Which of 11 films with (10-10) faces has an electron affinity of 2.29 eV, within 0.10 eV? The electron affinity is calculated for one candidate at a time, with PBE0@PBE in GPAW. Structural relaxation was done beforehand, with PBEsol. For each candidate, the band gap is already available from earlier calculations.

| candidate | crystal structure | film | band gap (eV) |
|---|---|---|---|
| InN(10-10) | – | 12 Å, In at the surface | 1.23 |
| YF3(10-10) | P-3m1 | 10.2 Å | 10.00 |
| Ga2InN3(10-10) | – | 8 Å, In at the surface | 1.93 |
| CdSe(10-10) | – | 15 Å, Se at the surface | 2.47 |
| Sr2MgH6(10-10) | P-3m1 | 4.7 Å | 2.64 |
| Ga2SbAs(10-10) | – | 8 Å, As at the surface | 1.93 |
| Pb3Te2Se(10-10) | P-3m1 | 15.5 Å | 1.55 |
| Zn2SeS(10-10) | P6_3mc | 6.7 Å | 3.61 |
| Ga2BN3(10-10) | – | 8 Å, B at the surface | 4.03 |
| CdPbS2(10-10) | R-3m | 5.8 Å | 2.53 |
| BaCl2(10-10) | P-62m | 6.9 Å | 7.47 |

Earlier results indicate that, for films with (10-10) faces, the electron affinity is mostly smaller where the band gap is larger. The choice of candidates follows this pattern.

We start with Sr2MgH6(10-10), which gives 0.82 eV. This is too low, so a crystal with a smaller band gap is tried next: InN(10-10), whose band gap is 1.23 eV. It gives 4.92 eV. Since the value is too high, we turn to CdPbS2(10-10), with a larger band gap of 2.53 eV. The result is 3.32 eV. No match was found. The expected band gap lies between 2.53 eV and 2.64 eV, based on the results collected and on the rule that steered the search. None of the candidates not yet tried falls inside this interval. The one that came closest was CdPbS2(10-10), with 3.32 eV.